Pd4SiGe3 (P2_1/m): share of Pd replaced by Ni needed for a given formation energy

Goal: find the share of Pd replaced by Ni at which the formation energy of Pd4SiGe3 (P2_1/m) reaches −0.420 eV/atom, within 0.004 eV/atom. Calculated with PBEsol in the unnamed code. Settings are limited to 0, 25, 62.5, 75 and 100 %. Other values cannot be run.

First run at 75 %: −0.431 eV/atom. Under the target. A second setting is needed, 100 %. Result is −0.421 eV/atom. This is within the tolerance of the target. The search ends.